Among 9 crystals of four elements, a crystal with a minimum direct gap of 1.65 eV, within 0.07 eV, was sought. Candidates were calculated one after another with HSE06 in VASP. The geometries used here came from an earlier relaxation with PBEsol. Each candidate was listed with its mean atomic mass, which was known beforehand.

\begin{tabular}{lrr}
\hline
candidate & structure & mean atomic mass (u) \\
\hline
MgHgAsBr & R3m & 94.93 \\
YInTeSe & R3m & 102.57 \\
SrTiFe2O6 & R3 & 34.32 \\
TiSnPb2S6 & Amm2 & 77.33 \\
GaIn2AsP2 & I-4m2 & 72.71 \\
ZnCd3Se3S & Cm & 83.95 \\
Zn2CdHgTe4 & P3m1 & 119.27 \\
BaAl2SnO6 & R32 & 40.60 \\
LuCuBiI & P3m1 & 143.60 \\
\hline
\end{tabular}

Earlier results for crystals of four elements had shown that those with a higher mean atomic mass mostly had a smaller minimum direct gap. This guided the choice of candidates.

Zn2CdHgTe4 was calculated first and gave 1.16 eV. The result fell short of the target, and YInTeSe, whose mean atomic mass was 102.57 u, was chosen for its lower mean atomic mass. It gave 1.63 eV. This was the crystal that had been looked for, and the search ended.